### Tuning the mean nearest-neighbour distance of Ge2SeS (R-3m) through the pressure

At which pressure does the mean nearest-neighbour distance of Ge2SeS (R-3m) come to 2.67 Å, within 0.01 Å? This question is answered here with PBE calculations in GPAW. Only the settings 0, 2, 4 and 6 GPa were available for the runs.

The first run, at 0 GPa, gives 2.75 Å. It is known that pressure usually brings the atoms closer together. As the current value was too high, this pointed towards 4 GPa, and that run returned 2.70 Å. The last two runs give a straight line that meets the target at roughly 6.4 GPa, and the run at the closest available setting, 6 GPa, gives 2.67 Å. This is close enough to the target of 2.67 Å, so the search ended after three runs.